## A target longitudinal speed of sound among crystals that contain tellurium

Which of 10 crystals that contain tellurium has a longitudinal speed of sound of 3.71 km/s, within 0.05 km/s? We calculate the longitudinal speed of sound for one candidate at a time, with PBE in VASP. The table gives the known mean atomic mass of each candidate.

```
candidate    structure  mean atomic mass (u)
Al2CdTe4        spinel                  96.7
HgTe            P3_121                 164.1
SiTeO4            Cmmm                  36.6
ZrSiTe          P4/nmm                  82.3
Zn2TeSe         P4/mmm                  84.3
Mg3CdTe2Se2       Cmm2                  74.8
ZnCd3Te2Se2       P3m1                 102.0
CaPbTe2         P4/mmm                 125.6
HgTe          wurtzite                 164.1
Hg4TeSeS2         P3m1                 134.1
```

Among crystals that contain tellurium, a higher mean atomic mass mostly goes with a lower longitudinal speed of sound, as earlier results show. This guides our next pick. We start with Hg4TeSeS2. The result is 2.85 km/s. Below the target. Next comes ZnCd3Te2Se2, with a lower mean atomic mass of 102.0 u. It gives 3.29 km/s. The linear estimate gives a mean atomic mass of about 71.4 u. Of the crystals left, Mg3CdTe2Se2 lies nearest, at 74.8 u. We get 3.81 km/s. A straight line through the two latest results points to a mean atomic mass near 80.0 u. The remaining candidate closest to this is ZrSiTe (82.3 u). The calculation yields 3.74 km/s. ZrSiTe meets the target with 3.74 km/s. The search takes four runs.